The aim is to find the thickness of a film with (010) faces at which CoNiSiGe (P2_1/m) has a mean nearest-neighbour distance of 2.2598 Å, within 0.0020 Å. The mean nearest-neighbour distance is calculated with SevenNet-l3i5 in SevenNet. The available settings are restricted to 4.9, 6.5, 8.1 and 9.7 Å.

At 9.7 Å, the first calculation yields 2.2720 Å. Because the starting setting lies at the edge of the range and its result is too high, the remaining settings all lie on one side. Of these, 6.5 Å is run next and yields 2.2464 Å. The runs at 6.5 Å and 9.7 Å lie on either side of the target. A run at 8.1 Å, between them, yields 2.2586 Å. The value is within the tolerance. The search ends.